For Al3Cu3AgPt5 (P2/m), the goal is a mean nearest-neighbour distance of 2.575 Å within 0.002 Å, and the biaxial strain in the (100) plane that gives it is sought through PBEsol calculations in VASP. The available settings were limited to -3, -2, -1 and 0 %.

At 0 %, the first run yields 2.622 Å. With the value too high, the choice of the next setting follows from the fact that stretching a crystal usually moves its atoms apart. It is -2 %, with a result of 2.593 Å. Linear estimation from the last two runs gives about -3.2 %. At -3 %, the closest setting available, the result is 2.574 Å. This meets the target of 2.575 Å: at -3 %, the value is 2.574 Å, after three runs.